Which of 8 crystals that contain aluminium has a band gap of 0.5 eV, within 0.1 eV? The band gap is calculated with PBE+D3(BJ) in CP2K 2026.2, one candidate at a time.

Earlier calculations give the mean nearest-neighbour distance of each candidate:

```
candidate,mean nearest-neighbour distance (Å)
Al3In (I4/mmm),2.9582
Al2InSbAs2 (Imm2),2.5223
NaAlGa (P4/nmm),2.7995
AlGa3P4 (P-43m),2.3612
Al2Ga2SbP3 (P3m1),2.3994
AlCuS2 (I-42d),2.2660
AlIn6Sb3As4 (Imm2),2.6828
Al3As2N (I-4m2),2.2127
```

For crystals that contain aluminium, earlier results link a larger mean nearest-neighbour distance to lower values of band gap in most cases, which guides the choice of candidate.

The search starts with NaAlGa: 0.0 eV. That is too low, so a crystal with a smaller mean nearest-neighbour distance comes next: AlIn6Sb3As4, with 2.6828 Å. It gives 0.0 eV. The value is too low, so Al2InSbAs2 is tried next for its smaller mean nearest-neighbour distance of 2.5223 Å. It gives 0.5 eV. This crystal is the one looked for, found after three runs.